Volume per atom of SrTiO3 (cubic perovskite) as a function of biaxial strain in the (001) plane

For SrTiO3 (cubic perovskite), the volume per atom is to be brought to 12.20 Å³, within 0.02 Å³, by choice of biaxial strain in the (001) plane. Each run is a calculation with rigid-ion Morse in LAMMPS. Only the following settings are available for calculation: -1, 0, +1 and +2 %.

Starting at +2 % gives 12.33 Å³. The last result is too high, and stretching a crystal usually gives it more volume. Accordingly, 0 % is tried next. It yields 12.07 Å³. The linear estimate from the last two runs is about +1.0 %. The next run is at the nearest setting, +1 %, and gives 12.20 Å³. The result lies within the tolerance, and the search stops here, after three runs.